# Young's modulus across crystals of space group Pmmm: a screening study

The question is which of 11 crystals of space group Pmmm has a Young's modulus of 137 GPa, within 8 GPa. The Young's modulus is calculated for one candidate at a time with PET-OMat-S in UPET 0.3.1.

The table below lists the mean nearest-neighbour distance for each candidate, taken from earlier calculations.

\begin{tabular}{lr}
\hline
candidate & mean nearest-neighbour distance (Å) \\
\hline
TiTaSi2 & 2.60 \\
MnFe2Ni7Pt2 & 2.54 \\
ZrAlB4 & 1.99 \\
Fe3Ni4Pt & 2.52 \\
TiAlCoMo & 2.58 \\
Co3RuSi8 & 2.35 \\
NbVIr2O8 & 2.00 \\
HfVGa4 & 2.62 \\
Zr2NbMoB8 & 2.03 \\
Lu2FeCoC2 & 2.02 \\
Li2Al3Ga & 2.58 \\
\hline
\end{tabular}

In earlier results for crystals of space group Pmmm, the Young's modulus is mostly lower where the mean nearest-neighbour distance is larger. This is used to choose the next candidate.

For NbVIr2O8, the first candidate, the Young's modulus comes out as 226 GPa. With the result too high, Co3RuSi8 is chosen for its larger mean nearest-neighbour distance of 2.35 Å. It yields 139 GPa. This crystal is the one the search was looking for, found after two runs.